# Finding the biaxial strain in the (0001) plane that gives Zn4CdSe5 (R3m) a wanted density

We want the density of Zn4CdSe5 (R3m) to be 5.50 g/cm³, within 0.01 g/cm³, and vary the biaxial strain in the (0001) plane to get there. The calculations use PBEsol in VASP 6.6.1. Only the following settings can be run: -1.5, -1, -0.5 and 0 %.

We start at 0 % and obtain 5.43 g/cm³. Current value: too low. Because stretching a crystal usually lowers its density, the search moves toward −0.5 %. Result: 5.47 g/cm³.

Drawing a straight line through the last two points puts the target near −0.88 %. We run at −1 %, the closest setting, and get 5.50 g/cm³. This is within the tolerance, so the search stops here.